Which of 11 crystals of space group I-4 has a band gap of 2.5 eV, within 0.1 eV? We calculate the band gap one candidate at a time with PW91 in GPAW. The calculations start from structures already relaxed with PBEsol. The candidates and their known mean atomic masses:

| candidate | mean atomic mass (u) |
|---|---|
| CdCu2SiSe4 | 72.93 |
| AlGa4P5 | 46.07 |
| HfGe2SnO8 | 47.54 |
| Ga2CdS4 | 54.30 |
| GaInAg2Te4 | 113.84 |
| Si5GeN8 | 23.22 |
| NaLiGa2Te4 | 84.97 |
| SrCaHfTaO6 | 58.31 |
| SrCaHfIrO6 | 59.44 |
| AlGa4As5 | 68.05 |
| GaPO4 | 27.45 |

To choose candidates, we use a trend from earlier results: among crystals of space group I-4, a higher mean atomic mass mostly comes with a smaller band gap.

The first candidate is SrCaHfTaO6, and its band gap comes out as 0.0 eV. That is too low, so we take a crystal with a lower mean atomic mass: Si5GeN8, with 23.22 u. It gives 3.7 eV. A straight line through the last two results places the target at a mean atomic mass of about 34.60 u. Among the remaining candidates, GaPO4 comes nearest, with 27.45 u, and gives 4.9 eV. The rule of thumb fails for GaPO4: its result moves away from the target. The mean atomic mass is not all that counts, and the search continues. We need a higher mean atomic mass and take Ga2CdS4, with 54.30 u. It returns 2.3 eV. A linear estimate from the last two results suggests a mean atomic mass of roughly 52.23 u. The closest remaining candidate is HfGe2SnO8 (47.54 u), which yields 2.5 eV. The result satisfies the target 2.5 eV, so the search ends here. It takes five runs.